I sought the biaxial strain in the (010) plane at which the density of SiGe5N8 (Pm) reaches 5.000 g/cm³ within 0.020 g/cm³, using PBEsol calculations in VASP. Calculations can be carried out only at the following settings: -3, -2, -1 and 0 %.

I began at 0 % and obtained 4.964 g/cm³. The value obtained so far was too low. Since stretching a crystal usually lowers its density, I chose −2 % as the next setting, which gave 5.118 g/cm³. Because the target lies between what I obtained at −2 % and at 0 %, the intermediate setting −1 % came next, giving 5.041 g/cm³. No available setting reached the target. The neighbouring settings −1 % and 0 % gave results on either side of 5.000 g/cm³, but neither fell within the tolerance. The closer of the two was 0 %, with 4.964 g/cm³, and a linear interpolation between them places the target at about −0.5 %.